For ScMn2BiO6 (R3), we search for the biaxial strain in the (0001) plane that gives a density of 6.490 g/cm³ within 0.007 g/cm³, using PBE in GPAW. A run is possible at -2.4, -1.6, -0.8 and 0 %, and at no setting in between or beyond.

Starting at 0 %, the calculation gives 6.406 g/cm³. The current value is too low, and stretching a crystal usually lowers its density. The search therefore continues with -0.8 %, where it finds 6.449 g/cm³. A straight line through the last two runs reaches the target at about -1.56 %. The nearest available setting is -1.6 %, which gives 6.493 g/cm³. This lies within the tolerance, so the search stops.